For ScAlInN3 (P3m1), the strain along [0001] under uniaxial stress is varied until the phonon-limited electron mobility at 300 K along the stress comes to 165 cm²/(V s) within 1 cm²/(V s), with each run calculated by PBEsol in Quantum ESPRESSO 7.5. For the mobility, the bands were fitted to HSE06 in VASP, and the electron–phonon couplings come from a GGA in Quantum ESPRESSO. For now, the runs are limited to the settings 0, +1, +2 and +3 %.

A first run at +2 % comes out at 177 cm²/(V s). As the value is above the target and the direction is not yet known, a run at 0 % follows. The result is 165 cm²/(V s). With this result inside the tolerance, no further runs are needed.